This section follows a search for the strain along [110] under uniaxial stress that brings the volume per atom of VO2 (rutile) to 9.55 Å³, with a tolerance of 0.01 Å³, based on PBEsol runs in the unnamed plane-wave code. Runs are available at -1, 0, +1 and +2 % and at no other settings, which means the setting in question can only be one of these.

At +1 %, the first value obtained is 9.67 Å³. It is known that stretching a crystal usually gives it more volume. With the current value too high, this pointed the search toward 0 %, and the run there gave 9.61 Å³. Drawing a straight line through the two most recent points puts the target at roughly -1.0 %, and the run at -1 %, the nearest available setting, yields 9.55 Å³. That is close enough to 9.55 Å³ to fall within the tolerance, and no further runs were needed.